**Finding the biaxial strain in the (001) plane that gives Si5GeN8 (Pm) a target strain normal to the plane**

The goal is a strain normal to the plane of -0.5 %, within 0.1 %, for Si5GeN8 (Pm), and the setting we vary is the biaxial strain in the (001) plane. All runs use PBE in CP2K 2026.2. The calculations can only be carried out at -1.5, -0.75, +0.75 and +1.5 %, so the answer has to come from among these settings.

A first run at -1.5 % comes out at 1.0 %. Our current value is too high. Physics points the way here: a crystal that is stretched in a plane usually gets thinner across it. Following that, we moved to +0.75 % and obtained -0.5 %. The result is within the tolerance, which completes the search after two runs.